**GaIn3P4 (P-43m): share of In replaced by Al required for a target effective hole mass**

The aim is the share of In replaced by Al that brings the effective hole mass of GaIn3P4 (P-43m) to 0.234 mₑ, within 0.010 mₑ. Calculations with PBE in Quantum ESPRESSO 7.5 answer this. Computations were restricted to 0, 33.3, 66.7 and 100 %.

The first run, at 33.3 %, gives 0.201 mₑ.

The value is too low. Since a single run gives no direction, a second run follows at 100 %, giving 0.312 mₑ.

A straight line through the last two runs reaches the target at about 53 %. The nearest available setting, 66.7 %, gives 0.269 mₑ.

The search ends without a match: 33.3 % and 66.7 % are adjacent settings whose results bracket 0.234 mₑ, but both lie outside the tolerance. 33.3 % comes closest, at 0.201 mₑ, and a straight line between the two results meets the target near 50 %.